Searching crystals of space group R-3m for a given effective hole mass

Which of these 12 crystals of space group R-3m reaches an effective hole mass of 1.182 mₑ, within 0.070 mₑ? Candidates are calculated singly with rev-vdW-DF2 in VASP.

From earlier calculations, the candidates have the following values of band gap.

| candidate | band gap (eV) |
|---|---|
| GePbI2Br2 | 1.3 |
| ZrNCl | 1.7 |
| MgPbI4 | 1.4 |
| Pb3P2O8 | 3.3 |
| SnPbI4 | 1.9 |
| SnPbCl4 | 2.3 |
| GeSnI2F2 | 1.1 |
| SnBi2Te4 | 0.4 |
| InBi3Se6 | 0.3 |
| Tl2O | 0.5 |
| KAsO2 | 0.6 |
| MnBi2Te4 | 0.4 |

Guide: in earlier results for crystals of space group R-3m, the effective hole mass is mostly larger where the band gap is larger.

We start with SnBi2Te4: 0.086 mₑ.

Since the value is too low, SnPbCl4 follows, its band gap being larger at 2.3 eV. It yields 2.397 mₑ.

Linear estimate from the last two results: a band gap of about 1.3 eV. The closest remaining candidate is GePbI2Br2, at 1.3 eV. It gives 1.276 mₑ.

The last two results, on a straight line, meet the target at a band gap of about 1.2 eV. Nearest among those left: GeSnI2F2, 1.1 eV, giving 0.501 mₑ.

Solution. To reach 1.182 mₑ, the wanted crystal would need a band gap between 1.1 eV and 1.3 eV, as follows from the results and the search rule. No untried candidate falls in this interval, and the search closes here. The closest value obtained was 1.276 mₑ, for GePbI2Br2.